### Finding the biaxial strain in the (10-10) plane that sets the minimum direct gap of InP (wurtzite)

At which biaxial strain in the (10-10) plane does the minimum direct gap of InP (wurtzite) reach 0.685 eV, within 0.004 eV? We answer this with PBEsol calculations in ABINIT. The available settings are -2.4, -1.6, -0.8 and 0 %. No other settings can be run.

At 0 %, the first run gives 0.617 eV. After a first run at the end of the range that came out too low, only one direction is left. -1.6 % gives 0.683 eV. This is within the tolerance, so the search ends.